## Finding the biaxial strain in the (0001) plane that gives HfSe2 (R-3m) a chosen density

The aim here is a density of 6.8 g/cm³ for HfSe2 (R-3m), to within 0.1 g/cm³, by adjusting the biaxial strain in the (0001) plane. Each trial is a calculation with HSE06+D3 in VASP. Only the following settings can be computed: -3, -1.5, 0, +1.5 and +3 %.

A first calculation at +1.5 % yields 7.0 g/cm³. With the current result too high, physics offers a clear hint: stretching a crystal usually lowers its density. Following that hint, the search moves to +3 %, which gives 6.8 g/cm³. The target of 6.8 g/cm³ has now been reached closely enough, and the search finishes after two runs.